Which biaxial strain in the (110) plane gives Cu2HgGeS4 (I-42m) a density of 5.641 g/cm³ within 0.010 g/cm³? Runs with HSE06 in the unnamed code answer this. Runs are possible only at -3, -2, -1 and 0 %.

First run at 0 % gives 5.437 g/cm³. -1 % comes next, because the value is too low and stretching a crystal usually lowers its density. It yields 5.506 g/cm³. The last two runs, joined by a straight line, put the target near -3.0 %. At -3 %, the closest setting available: 5.644 g/cm³. The search is complete after three runs, as this result lies within tolerance.